We want to find the thickness of a film with (0001) faces at which Ru (hcp) has a density of states near the Fermi level of 1.27 states/eV per atom, give or take 0.02 states/eV per atom. To find it, we run PBE calculations in FLEUR. The available settings are limited to 4.3, 8.6, 12.9 and 17.2 Å.

At 12.9 Å, the first calculation yields 1.03 states/eV per atom. Since the value is too low and one run shows no direction, we add a run at 4.3 Å. It comes out at 1.39 states/eV per atom.

The results at 4.3 Å and 12.9 Å enclose the target, so 8.6 Å comes next. It yields 1.26 states/eV per atom. The result falls within the tolerance, so the search is finished after three runs.

To close this part, the table below shows each of the runs in turn, in the order they were made.

```
thickness (Å)  DOS within 0.2 eV of the Fermi level (states/eV per atom)
12.9                                                                1.03
4.3                                                                 1.39
8.6                                                                 1.26
```